### Finding the pressure that gives NbWO5 (I4mm) the lattice parameter a we want

The question here is simple: which pressure gives NbWO5 (I4mm) a lattice parameter a of 5.226 Å, to within 0.001 Å? We answer it step by step with r2SCAN calculations in the unnamed plane-wave code. Each calculation has to use one of the settings listed here: 0, 2, 4, 6 and 8 GPa.

Our first calculation is at 0 GPa. The result is 5.236 Å. With the value currently too high, we can use the fact that pressure usually shortens the lattice parameters. This points us to 2 GPa, which gives 5.228 Å. The direction was right and the step too small, so we try 4 GPa next. It gives 5.223 Å. Between the neighbouring settings 2 GPa and 4 GPa, the result passes the target of 5.226 Å, yet neither lands within the tolerance. The search therefore ends without a match. The nearest result is 5.228 Å, for 2 GPa, and interpolating in a straight line puts the target at about 2.8 GPa.